The aim is to find the strain along [001] under uniaxial stress at which LiPd2Ge (Heusler) has a Fermi velocity of 7.72 ×10⁵ m/s (within 0.03 ×10⁵ m/s), using r2SCAN calculations carried out with the unnamed plane-wave code. Prior to computing the properties, each structure was relaxed with PBEsol. Runs are restricted to -3, -2, -1 and 0 %.

Starting at 0 %, the calculation yields 7.80 ×10⁵ m/s.
The first run was made at one end of the available range, and its result was too high. Only settings on one side of it therefore remain, and the next run uses -1 %, which gives 7.73 ×10⁵ m/s.
With this value inside the tolerance, the search is complete.